The question is what shear strain between [001] and [010] brings the mean nearest-neighbour distance of HfTiSi3Ge (C2) to 2.5759 Å, give or take 0.0008 Å. It is settled by LDA calculations in VASP. No setting other than 0, +1.5, +3 and +4.5 % can be run.

The first run, at +4.5 %, gives 2.5656 Å. +3 % comes next and gives 2.5705 Å. The opening run, made at the end of the range, came out too low, which left only one direction to search. A straight line through the last two runs reaches the target at about +1.3 %. The nearest available setting, +1.5 %, gives 2.5755 Å. The result is within the tolerance. The search is complete after three runs.

All runs described above, in the order they were made:

```
strain (%)  mean nearest-neighbour distance (Å)
4.5                                      2.5656
3                                        2.5705
1.5                                      2.5755
```